### Reaching a chosen minimum direct gap in Mg2SiSnN4 (C2) by adjusting biaxial strain in the (001) plane

For Mg2SiSnN4 (C2), we search for the biaxial strain in the (001) plane that yields a minimum direct gap of 4.22 eV, allowing a deviation of 0.02 eV. Each trial is a calculation with PBE0@PBE in GPAW. It should be kept in mind that the geometries come from a prior relaxation with r2SCAN. The calculations, however, can only be carried out at 0, +1.2, +2.4 and +3.6 %, and at no other settings.

At +3.6 %, the initial run gives a value of 3.74 eV.

The first run already used a setting at one end of the available range, and its value came out too low. Only settings on one side of it are therefore left to try, so the search moves on to +2.4 %, which gives 3.91 eV.

If the last two results are joined by a straight line, the target falls at about +0.2 %. The closest setting on offer is 0 %, which gives 4.21 eV.

This meets the target of 4.22 eV within the tolerance, and so the search is finished.